### The minimum direct gap across crystals of space group P4/nmm that contain fluorine and the search for a desired value

Calculations with CP2K 2026.2, using rev-vdW-DF2, are performed candidate by candidate in order to find which of 8 crystals of space group P4/nmm that contain fluorine has a minimum direct gap of 1.78 eV, within 0.10 eV.

Each candidate's mean atomic mass is known from the outset and appears in the table that follows.

```
candidate  mean atomic mass (u)
SrCuTeF                    74.4
BaCdAsF                    85.9
SrClF                      47.4
BaIF                       94.4
BaGeF4                     47.7
PbIF                      117.7
SrIF                       77.8
SrBrF                      62.2
```

Earlier results for crystals of space group P4/nmm that contain fluorine show that those with a higher mean atomic mass mostly have a smaller minimum direct gap, and this guides the choice of candidate.

For BaIF, the first crystal calculated, the minimum direct gap is 3.94 eV.

This is too high, so a crystal with a higher mean atomic mass is taken next: PbIF, whose mean atomic mass is 117.7 u. It gives 1.79 eV.

The result agrees with the target of 1.78 eV to within the tolerance, so this crystal is the one required.